Below, the share of In replaced by Al is varied for InP (zinc blende) until its volume per atom lies within 0.300 Å³ of 24.412 Å³. The calculations were done in the chgnet package with CHGNet 0.3.0. Keep in mind that runs exist for 0, 25, 50, 75 and 100 % only.

The first run, at 75 %, gives 21.912 Å³. The result is below the target. A single run does not tell us the direction, so a second one follows at 50 %, giving 23.038 Å³. The last two runs, joined by a straight line, point to about 19 %. The nearest available setting is 25 %. It gives 24.491 Å³. Since this is within the tolerance, the search is complete.